Target: a band gap of 6.0 eV for Al2O3 (R-3c), within 0.1 eV. I vary the biaxial strain in the (0001) plane and calculate with PBEsol, using Quantum ESPRESSO. I can only run the calculation at 0, +0.75, +1.5 and +2.25 %.

First run, at +0.75 %: 5.8 eV. The result is too low. With only one point I do not know which way to move, so I run 0 %: 6.0 eV. That is within the tolerance, so I stop here.